Among 11 crystals that contain copper, a crystal with a minimum direct gap of 2.09 eV, within 0.05 eV, is sought. Candidates are calculated one after the other with SCAN in VASP. The structures used here had been relaxed beforehand with PBE.

The table below lists the known mean atomic mass of each candidate.

| candidate | mean atomic mass (u) |
|---|---|
| ScCuS2 (Pmn2_1) | 43.2 |
| BaCu2O2 (I4_1/amd) | 59.3 |
| GaCuO2 (P6_3/mmc) | 41.3 |
| AlCuS2 (I-42d) | 38.7 |
| SrCu2O2 (I4_1/amd) | 49.3 |
| Cu2GeO2 (C2/c) | 46.3 |
| CaCu2O2 (I4_1/amd) | 39.8 |
| CuAuCl2 (P3m1) | 82.9 |
| LaCuSeO (P4/nmm) | 74.4 |
| Cu2PbO2 (C2/c) | 73.3 |
| CsCuAuBr3 (Ama2) | 105.5 |

Among crystals that contain copper, a higher mean atomic mass has mostly been found together with a smaller minimum direct gap in earlier results. The choice of the next candidate is guided by this.

A first calculation was made for ScCuS2, giving 0.82 eV.

To bring the result up, a candidate with a lower mean atomic mass is needed. The next calculation is for AlCuS2, with a mean atomic mass of 38.7 u, and gives 2.09 eV.

This is the crystal that was looked for, and no further candidates are examined. In total, two runs were required.